The goal is a band gap of 0.90 eV, within 0.04 eV. The candidates are 8 crystals that contain aluminium. We compute them one by one using PBE in VASP 6.6.1. The geometries were fixed in advance. They had been relaxed with PBEsol.

Before any run, we have the mean atomic mass of each candidate. It is listed below.

| candidate | mean atomic mass (u) |
|---|---|
| AlPb (C2/m) | 117.09 |
| YAl2N3 (Cmc2_1) | 30.82 |
| AlGa2As3 (Imm2) | 65.20 |
| AlInCu2O4 (R-3m) | 41.61 |
| Al2GaIn3As4P2 (P1) | 69.15 |
| Hf3Al3C5 (P6_3/mmc) | 61.50 |
| LaAl3Au (I4mm) | 83.37 |
| Cr3Al2WC2 (P3m1) | 52.23 |

Earlier results give us a hint for crystals that contain aluminium. Those with a higher mean atomic mass mostly have a smaller band gap. We let this guide the choice.

The first candidate is Al2GaIn3As4P2. Its band gap comes out at 0.73 eV. The result is too low, so the next mean atomic mass should be lower. AlGa2As3 has 65.20 u. It gives 0.88 eV. That result falls inside the tolerance. The search ends here with this crystal, after two runs.